We sought, among 13 films with (110) faces that contain tellurium, a crystal with an electron affinity of 4.672 eV to within 0.100 eV. Candidates were calculated one after another with LDA using SIESTA 5.4.2.

As a starting point, the table below lists the mean nearest-neighbour distance of each candidate as obtained in earlier calculations.

```
candidate      crystal structure                    film  mean nearest-neighbour distance (Å)
Cd2TeS(110)                    –   9 Å, S at the surface                                2.568
SrZnTe2(110)                   –  9 Å, Zn at the surface                                2.900
InCuTe2(110)               I-42d                   6.5 Å                                2.581
CaTe(110)              rock salt                  20.0 Å                                3.071
ZnTe(110)            zinc blende                  13.1 Å                                2.594
HgTe(110)                      –  7 Å, Te at the surface                                2.780
SrPbTe2(110)                   –  9 Å, Pb at the surface                                3.115
Cd2TeSe(110)                   –  9 Å, Se at the surface                                2.647
SrTe(110)                      –  9 Å, Sr at the surface                                3.176
Hg3TeSe2(110)                  –  7 Å, Se at the surface                                2.687
Hg3TeS2(110)                   –   7 Å, S at the surface                                2.622
CdTe(110)                      –  9 Å, Te at the surface                                2.754
BaSrTe2(110)                   –  9 Å, Ba at the surface                                3.257
```

Earlier results establish a tendency within films with (110) faces that contain tellurium: those with a larger mean nearest-neighbour distance mostly have a smaller electron affinity. The candidates were chosen with this in mind.

The calculation for HgTe(110), taken first, gives 4.134 eV.

The value lies below the target. The next candidate, Cd2TeSe(110), has a smaller mean nearest-neighbour distance of 2.647 Å and gives 4.397 eV.

With the value below the target, the search moved to InCuTe2(110), a crystal with a smaller mean nearest-neighbour distance (2.581 Å), which gives 4.721 eV.

With the tolerance met, this crystal is identified as the one sought.